Searching crystals of three elements for a target band gap

Among 10 crystals of three elements, we look for a crystal whose band gap equals 2.20 eV within 0.09 eV. Each candidate is calculated in turn with PBEsol in GPAW. We use crystal structures that were previously relaxed with r2SCAN+rVV10.

For every candidate, the mean atomic mass is already known and appears in the following table.

```
candidate  structure  mean atomic mass (u)
GeSnO2          P4mm                  55.8
ReMo3Se8        Pmm2                  92.2
GeSn3C2         P3m1                  75.5
Ge3PbSe4          Pm                  92.6
Ge2SeS            P1                  64.1
ReMo3Te8        Pmm2                 124.6
AlB2N3          C2/m                  15.1
GaBN2          P-6m2                  27.1
ZnSnO2          P4mm                  54.0
SnPbTe2         Amm2                 145.3
```

Among crystals of three elements, a higher mean atomic mass mostly goes with a smaller band gap in earlier results. We use this trend to choose the next candidate.

For ZnSnO2, the first candidate, we obtain a band gap of 1.45 eV. This is too low, so we turn to a crystal with a lower mean atomic mass: GaBN2, with 27.1 u, gives 2.24 eV. This crystal meets the requirement, and no further candidates need checking.